The question here is at which biaxial strain in the (11-20) plane the volume per atom of LiNbO3 (R3c) reaches 10.98 Å³, within 0.01 Å³. We answer it with PET-OMat-S calculations in UPET. The available settings are limited to -1, -0.5, 0, +0.5 and +1 %.

Starting at 0 %, the result is 11.06 Å³.

Our current value is too high, and stretching a crystal usually gives it more volume. The search therefore moves to -0.5 %, which gives 10.98 Å³.

That is within the tolerance, so the search ends here.